**Locating a wanted maximum zone-centre phonon frequency without LO shift among crystals of space group P-3m1 that contain tellurium**

I ask which of 9 crystals of space group P-3m1 that contain tellurium has a maximum zone-centre phonon frequency without LO shift of 374.6 cm⁻¹, within 10.0 cm⁻¹, and calculate the maximum zone-centre phonon frequency without LO shift for one candidate at a time with PET-OMAD-S in UPET 0.3.1.

I list the candidates with their mean atomic mass, which is known in advance.

```
candidate   mean atomic mass (u)
HgPb2Te3                   166.3
GaIn2Te3                   113.7
CdPb2Te2S                  135.7
KLiCu2Te2                   71.4
W2TeO9                      53.3
CdPb2Te3                   151.6
PdPtTe2                    139.2
LiCu2AgTe2                  82.9
ZnPb2Te3                   143.8
```

The choice is guided by a trend seen earlier for crystals of space group P-3m1 that contain tellurium. Where the mean atomic mass is higher, the maximum zone-centre phonon frequency without LO shift is mostly lower.

A first calculation, for W2TeO9, gives a maximum zone-centre phonon frequency without LO shift of 1023.2 cm⁻¹. To bring the value down I take PdPtTe2, whose mean atomic mass of 139.2 u is higher. It yields 175.8 cm⁻¹. A straight line through the last two results puts the target at a mean atomic mass of about 119.0 u. Of the candidates left, GaIn2Te3 comes nearest with 113.7 u, and it gives 123.0 cm⁻¹. Contrary to the rule of thumb, GaIn2Te3 lands further from the target. The mean atomic mass evidently does not decide everything, and the search goes on. To bring the value up I take LiCu2AgTe2, whose mean atomic mass of 82.9 u is lower. It yields 379.2 cm⁻¹. So this is the crystal the search was meant to find.